The question here is at which pressure the change in volume per atom of BeAl (WC type) reaches -6.64 %, within 0.20 %. Calculations with r2SCAN in VASP 6.6.1 are used to answer it. Calculations are available only at the following settings: 2, 4, 6 and 8 GPa.

We begin at 6 GPa and obtain -5.28 %. Since the result is too high and one point says nothing about the trend, we add a run at 4 GPa. It gives -3.67 %. The last two runs, joined by a straight line, suggest about 7.7 GPa. We therefore try 8 GPa, the nearest available setting, which gives -6.75 %. Since this agrees with -6.64 % within the tolerance, the search is complete after three runs.